### Controlling the density of LaS (rock salt) with the pressure

To find the pressure at which LaS (rock salt) has a density of 6.150 g/cm³ (within 0.020 g/cm³), I ran PBEsol calculations in VASP 6.6.1. The set of possible settings is fixed: 0, 2, 4 and 6 GPa.

I started at 0 GPa, which gives 5.810 g/cm³. So far the value is too low. The next setting follows from the fact that pressure raises the density, which points to 4 GPa. Its result is 6.050 g/cm³. From the last two runs, a linear estimate lands at about 5.7 GPa. At 6 GPa, the closest setting available, the result is 6.160 g/cm³. That is within the tolerance, so the search stops here.